At which biaxial strain in the (001) plane does ScAlN2 (P-4m2) have a volume per atom of 12.18 Å³, within 0.01 Å³? Calculations with r2SCAN+rVV10 in VASP provide the answer. It is worth keeping in mind that the runs are limited to a fixed set of settings, namely -2.4, -1.6, -0.8 and 0 %.

At 0 %, the starting point, the result is 12.35 Å³.

As stretching a crystal usually gives it more volume, and the present value is too high, the search moves towards -1.6 %. With this setting we obtain 12.18 Å³. This is within the tolerance of the target, so the search ends here.